Suppose we want the band gap of ZrHf3O8 (P-42m) to be 4.36 eV, give or take 0.02 eV. What biaxial strain in the (001) plane is needed? Calculations with PBEsol, using VASP, will tell us. You cannot pick any setting you like, though. A run can be carried out at -1, 0, +1 and +2 % only.

Starting at +2 %, we obtain 3.93 eV. Because the first run was already at an extreme setting and came out too low, only settings in the other direction remain. We therefore move to 0 %, which gives 4.36 eV. That falls within the tolerance, and the search is complete.